# Selection from crystals that contain molybdenum by formation energy

Calculations with rev-vdW-DF2 in Quantum ESPRESSO 7.5 were performed for one candidate at a time, to identify which of 10 crystals that contain molybdenum has a formation energy of -0.943 eV/atom within 0.020 eV/atom.

The candidates and their volumes per atom, as obtained in earlier calculations, are as follows.

| candidate | structure | volume per atom (Å³) |
|---|---|---|
| WMoSe4 | Pmma | 20.60 |
| TiMoTeSe3 | P2_1/m | 22.25 |
| NbMoS4 | Cm | 18.36 |
| ReW2MoS8 | Pmm2 | 17.91 |
| MoSnTe4 | P2/m | 28.82 |
| Mo2TeS3 | P3m1 | 19.59 |
| MoSeS | P6_3mc | 19.13 |
| Ta2Mo2Se7S | P3m1 | 21.01 |
| WMoTeSe3 | P3m1 | 21.71 |
| W3MoTe2Se6 | Pmm2 | 21.93 |

For crystals that contain molybdenum, earlier results indicate that the formation energy tends to be higher when the volume per atom is larger. This was used to select the next candidate.

For NbMoS4, the first candidate, the calculated formation energy is -1.119 eV/atom. Since the value falls short of the target, WMoSe4 was taken next because of its larger volume per atom of 20.60 Å³. The result is -0.620 eV/atom. Linear estimate: a volume per atom of about 19.15 Å³. Nearest remaining candidate: MoSeS, with 19.13 Å³. Result: -0.856 eV/atom. The search ended without a match. From the results obtained and the selection rule, the target crystal is expected to have a volume per atom between 18.36 Å³ and 19.13 Å³, but none of the untried candidates falls in this interval. The closest value was obtained for MoSeS, at -0.856 eV/atom.